The biaxial strain in its plane required for NbO2 (single layer) to have a mean nearest-neighbour distance of 2.0759 Å, within a tolerance of 0.0009 Å, is found through a series of PET-OMAD-S calculations in UPET. Runs can be carried out at -0.5, 0, +0.5 and +1 %, and at no other setting.

The first run, at 0 %, gives 2.0693 Å. Physical reasoning fixes the next step. The present value is too low, and stretching a crystal usually moves its atoms apart, so the search continues with +1 %, giving 2.0784 Å. Following a straight line through the two latest results leads to about +0.73 %. The nearest setting, +0.5 %, produces 2.0738 Å. No setting in the available range achieves the target of 2.0759 Å within the tolerance. The results for +0.5 % and +1 %, which are neighbours, lie on either side of it. The nearer of the two is +0.5 %, at 2.0738 Å, and a straight line through both results crosses the target at approximately +0.73 %.

All runs described above appear in the table below, in the order of their execution.

```
strain (%)	mean nearest-neighbour distance (Å)
0	2.0693
1	2.0784
0.5	2.0738
```